We're looking among 8 crystals of two elements for one with a band gap of 2.864 eV, to within 0.100 eV. We work through them one by one, using SG4 in VASP. For the structures, we started from ones relaxed with r2SCAN+D3(BJ). We start from the mean atomic mass of each candidate, which is already known:

| candidate | structure | mean atomic mass (u) |
|---|---|---|
| CS2 | Pbcn | 25.38 |
| Se2C | Pbcn | 56.65 |
| CO2 | Pbcn | 14.67 |
| PtSe | R-3m | 137.03 |
| PtS2 | CdI2 type | 86.40 |
| Te2C | Pbcn | 89.07 |
| ZrS2 | CdI2 type | 51.78 |
| PtTe | R-3m | 161.34 |

Here's a helpful pattern: among crystals of two elements, the mean atomic mass and the band gap tend to move in opposite directions. A higher mean atomic mass mostly means a smaller band gap.

We begin with Te2C and get a band gap of 0.833 eV. Since the result is below the target, we pick Se2C with its lower mean atomic mass of 56.65 u. That gives 2.051 eV. From a straight line through the last two results, the target sits at about 35.01 u in mean atomic mass. Nearest of the remaining candidates is CS2 (25.38 u), which gives 2.813 eV. CS2 works, with 2.813 eV. We needed three runs to find it.